For Sr2HfTiO6 (P4/mmm) we seek the pressure that brings its change in volume per atom to −2.042 %, allowing a tolerance of 0.200 %. The calculations are run with PBE in Quantum ESPRESSO 7.5. We are restricted to the settings 1.5, 3, 4.5 and 6 GPa, since runs are possible at these and at no others.

We begin at 6 GPa and obtain −3.353 %.

With the first run made at a limit of the range and its value too low, settings on only one side are left for consideration. 4.5 GPa is selected next. The result is −2.570 %.

A straight line through the last two runs reaches the target at about 3.5 GPa. The nearest available setting is 3 GPa, which gives −1.751 %.

The neighbouring settings 3 GPa and 4.5 GPa give results on either side of the target of −2.042 %, and neither is within the tolerance. Of the two, 3 GPa comes closer, with −1.751 %. If the result varied linearly between them, the target would be reached at about 3.5 GPa.